Using PBE in VASP 6.6.1, I vary the pressure until the lattice parameter a of NaEuZn2 (P4/mmm) is 3.68 Å to within 0.01 Å. I can only run the calculations at 0, 1, 1.5 and 2 GPa.

I started at 1 GPa and got 3.63 Å.

The current value is too low, and pressure usually shortens the lattice parameters. That points me to 0 GPa, which came out at 3.68 Å.

That matches 3.68 Å within tolerance. Done.